## Crystals of space group R3 that contain oxygen screened by mean nearest-neighbour distance

Which of 17 crystals of space group R3 that contain oxygen has a mean nearest-neighbour distance of 2.0822 Å, within 0.0070 Å? Candidates are calculated one by one with SevenNet-0 in SevenNet 0.13.0.

Candidates with their known mean atomic mass:

```
candidate	mean atomic mass (u)
Na3Ta2AgSb2O12	48.7
MgZn3Cd2O6	45.1
ScAl2RuO6	29.6
Mg2HfSiO6	35.1
Cd2GeSnO6	51.2
ScAlIn2O6	39.8
Na5Li3HfO6	27.4
ScAlGa2O6	30.7
ScGa2InO6	39.5
YIn3O6	52.9
Ti2MnCdO6	35.9
GaIn3O6	51.0
Fe2RuBiO6	51.8
YGa3O6	39.4
YAl3O6	26.6
HfZn2PbO6	61.2
GaFeSb2O6	46.5
```

Earlier results for crystals of space group R3 that contain oxygen show that a higher mean atomic mass mostly goes with a larger mean nearest-neighbour distance. This guides the choice.

Starting with ScAl2RuO6 gives 1.9284 Å. To bring the value up, the next candidate has a higher mean atomic mass: GaIn3O6 (51.0 u). It returns 2.0783 Å. This is the crystal that was looked for.